Goal: a density of states near the Fermi level of 0.93 states/eV per atom for VW3 (Cmmm), within 0.03 states/eV per atom, by choice of thickness of a film with (010) faces. The runs are done with r2SCAN in the unnamed code. The choice of settings is limited to 4.4, 6.7, 8.9 and 11.1 Å.

At 8.9 Å, the first calculation yields 0.77 states/eV per atom. Since the value is too low and the direction is unknown, we try 4.4 Å. This gives 1.21 states/eV per atom. The results at 4.4 Å and 8.9 Å lie on either side of the target. The run at 6.7 Å, between them, yields 0.93 states/eV per atom. This falls within the tolerance. The search is complete after three runs.